Which of 10 crystals of three elements has a longitudinal speed of sound of 5.7 km/s, within 0.1 km/s? We calculate the longitudinal speed of sound one candidate at a time with PBEsol+D3 in GPAW 26.7.0. We start from the volume per atom of each candidate, known from earlier calculations:

\begin{tabular}{lr}
\hline
candidate & volume per atom (Å³) \\
\hline
Ga3InP4 (P-43m) & 21.38 \\
GaInP2 (P-4m2) & 22.49 \\
SiGeC6 (P-4m2) & 8.21 \\
Ba4SeS3 (Pm-3m) & 32.27 \\
CsNa2Bi (Heusler) & 32.69 \\
CsGeBr3 (cubic perovskite) & 32.24 \\
In2BiAs (P-4m2) & 31.89 \\
Cd3Te2Se (I-4m2) & 30.82 \\
GaIn3P4 (P-43m) & 23.63 \\
Ga2AsP (P-4m2) & 21.43 \\
\hline
\end{tabular}

Among crystals of three elements, a larger volume per atom has mostly gone with a lower longitudinal speed of sound in earlier results, and this guides which candidate we try.

1. For GaInP2, the first crystal calculated, the longitudinal speed of sound is 5.4 km/s.
2. That's too low, so next is a crystal with a smaller volume per atom: Ga2AsP, at 21.43 Å³. It gives 5.5 km/s.
3. Because the result is too low, Ga3InP4 is calculated next. Its volume per atom of 21.38 Å³ is smaller, and it yields 5.7 km/s.

The value is within the tolerance, so the search ends with this crystal after three runs.